Here the share of Te replaced by S serves as the setting to be tuned. The goal is a density of states near the Fermi level of 0.229 states/eV per atom for ZrSnTe4 (single layer), within 0.010 states/eV per atom, as calculated with r2SCAN in the unnamed plane-wave code. The search is restricted to 0, 25, 50 and 75 %, since runs are possible at these settings alone.

At 75 %, the result is 0.172 states/eV per atom. The first run was made at an extreme setting. Its result was too low. This left only the settings on one side as candidates. The next choice was 25 %, which gave 0.224 states/eV per atom. With this result, the target of 0.229 states/eV per atom is met within the tolerance. The search is complete.